Crystals that contain zirconium screened by band gap

Goal: a band gap of 3.20 eV, with a tolerance of 0.20 eV. Candidates: 10 crystals that contain zirconium. Method: RPBE in SIESTA, one crystal per run. The crystal structures were relaxed beforehand with PBE. Known in advance, the mean atomic mass of each candidate is listed below:

```
candidate,structure,mean atomic mass (u)
ZrHf2Se6,P-3m1,102.4
Ba2ZrTiO6,P4/mmm,51.0
Sr2ZrSnO6,P4/mbm,48.1
Zr2HfTaSi4,Pmmm,81.8
ZrHf5N6,P-6m2,89.0
Sr2ZrSnO6,P4/mmm,48.1
ZrHfO4,I4_1/a,55.6
Li2ZrO3,C2/c,25.5
ZrO2,fluorite,41.1
Zr2FeRuSe2,R3m,82.9
```

In earlier results on crystals that contain zirconium, mean atomic masses and band gaps mostly move in opposite directions: a higher mean atomic mass, a smaller band gap. That guides the choice. Zr2HfTaSi4 comes first, with a band gap of 0.00 eV. Below target, so ZrO2 is chosen for its lower mean atomic mass of 41.1 u. It yields 3.31 eV. This is the crystal that was looked for.